The strain along [1-100] under uniaxial stress that gives TaCuN2 (R-3m) a chosen minimum direct gap

The task is to find the strain along [1-100] under uniaxial stress that brings the minimum direct gap of TaCuN2 (R-3m) to 2.02 eV, within 0.01 eV. Each run uses GLLB-SC in GPAW. Before these calculations, a relaxation with r2SCAN fixed the crystal structures. Runs are possible at -3, -2, -1 and 0 % only.

At -3 %, the first calculation gives 1.94 eV. The opening run takes the outermost setting and falls short of the target. No setting lies further out, so the next candidate is -2 %. It gives 2.02 eV. This result is close enough to 2.02 eV, and the search ends after two runs.